To find the biaxial strain in the (001) plane at which the minimum optical phonon frequency of NiCu2 (I4/mmm) comes to 161.8 cm⁻¹ (within 0.5 cm⁻¹), I did a series of PBE calculations with the unnamed code. The setup allows runs at -0.8, 0, +0.8 and +1.6 %, but not at any other setting.

The first run, at 0 %, gave 154.0 cm⁻¹. The value was below the target, so I added a run at +0.8 % to see the direction. That gave 157.6 cm⁻¹. The last two runs, joined by a straight line, point to roughly +1.73 %. I used +1.6 %, the closest available, and it gave 161.6 cm⁻¹. Since that falls inside the tolerance, no further runs were needed. In total it took three runs.